The task: find, among 8 crystals that contain lead, a crystal whose minimum direct gap equals 1.965 eV to within 0.070 eV. vdW-DF-cx calculations in VASP 6.6.1 handle one candidate at a time. A relaxation with PBE provides the crystal structures used here. The table below lists the known mean atomic mass of each candidate.

```
candidate	mean atomic mass (u)
SrAg4PbO4 (C2)	79.03
CsPbBr3 (cubic perovskite)	115.96
CsPbI3 (cubic perovskite)	144.16
KPbCO3F (P-6m2)	46.47
Zr2TiPb3O9 (Amm2)	66.39
BaZr2PbO6 (Pmm2)	62.30
PbTiO3 (P4mm)	60.61
MgPbO2 (P4/nmm)	65.88
```

Earlier results for crystals that contain lead show that those with a higher mean atomic mass mostly have a smaller minimum direct gap. We use this to guide the choice. A first calculation for PbTiO3 yields 2.864 eV. The result exceeds the target. Next comes SrAg4PbO4, whose mean atomic mass is higher at 79.03 u, and it yields 1.960 eV. This meets the target 1.965 eV, so this crystal is the one we look for. The search ends after two runs.